# Search among crystals of space group P6_3/mcm for a target minimum direct gap

Among 10 crystals of space group P6_3/mcm, a crystal with a minimum direct gap of 4.1 eV, within 0.1 eV, is sought. Calculations with PBEsol in VASP 6.6.1 are carried out for one candidate after another. Values of the volume per atom from earlier calculations are given below for all candidates.

```
candidate  volume per atom (Å³)
Ca5As3H                    22.1
Sr6GaAs5                   33.2
Ba5As3H                    31.7
Cs2CO3                     19.9
Tl2CO3                     16.3
Rb2CO3                     17.0
Na2CO3                     10.9
Sr6GaN5                    20.5
Sr5As3H                    26.6
Sr6GaP5                    30.9
```

In the earlier results for crystals of space group P6_3/mcm, the minimum direct gap was mostly smaller for crystals whose volume per atom is larger. This trend guided the order in which candidates were examined.

Ba5As3H is calculated first. A minimum direct gap of 0.4 eV is obtained.

Since the value is too low, a candidate with a smaller volume per atom is chosen. Na2CO3 (10.9 Å³) gives 4.7 eV.

A straight line through the last two results puts the target at a volume per atom of about 13.8 Å³. Of the remaining candidates, Tl2CO3 comes closest with 16.3 Å³, and it gives 1.0 eV.

For the volume per atom, the data obtained so far and the rule guiding the search place the wanted crystal between 10.9 Å³ and 16.3 Å³. No untried candidate is found in this range, and the search is therefore closed without a match. Across three runs, the result nearest to 4.1 eV was recorded for Na2CO3, at 4.7 eV.